Screening crystals that contain calcium for a target density

Question: which of 9 crystals that contain calcium has a density of 4.1 g/cm³, within 0.1 g/cm³? The density is calculated for one candidate at a time with MACE-MPA-0 in MACE.

Candidates with their known mean atomic mass:

| candidate | structure | mean atomic mass (u) |
|---|---|---|
| Ca2ZnMoO6 | I4/m | 33.7 |
| BaCaHf2O6 | I-42m | 63.0 |
| CaSiO3 | cubic perovskite | 23.2 |
| CaZr2ZnO6 | P4/mmm | 38.4 |
| Ca3HfSnO7 | I4mm | 44.1 |
| SrCaNbFeO6 | F-43m | 37.2 |
| CaHfTiSnO6 | F-43m | 48.1 |
| BaCaGa4P4 | P-3m1 | 58.0 |
| CaGa4 | C2/m | 63.8 |

For crystals that contain calcium, mean atomic mass and density have mostly risen together in earlier results: a higher mean atomic mass, a higher density. Candidates are picked accordingly.

Starting with CaHfTiSnO6, the density comes out as 6.1 g/cm³. The result is too high. The next candidate is CaSiO3, with a lower mean atomic mass of 23.2 u. It gives 4.1 g/cm³. That matches the target within tolerance. The search ends with this crystal.